For CdPb3Te3Se (Pmmm) I look for the share of Pb replaced by Sn at which the lattice parameter a comes to 4.4114 Å, within 0.0020 Å, using PBEsol calculations in VASP. My calculations are limited to the following settings: 0, 16.7, 66.7, 83.3 and 100 %.

The first run, at 100 %, gives 4.3535 Å. My first run used a setting at one end of the range, and the value came out too low. That leaves settings on one side only, so I try 83.3 % next, which gives 4.3622 Å. Right direction, too small a step. Moving on to 66.7 %, I find 4.3675 Å. The value moved towards the target without reaching it, so I go further, to 16.7 %. It gives 4.4105 Å. This is near enough to 4.4114 Å, and the search is finished.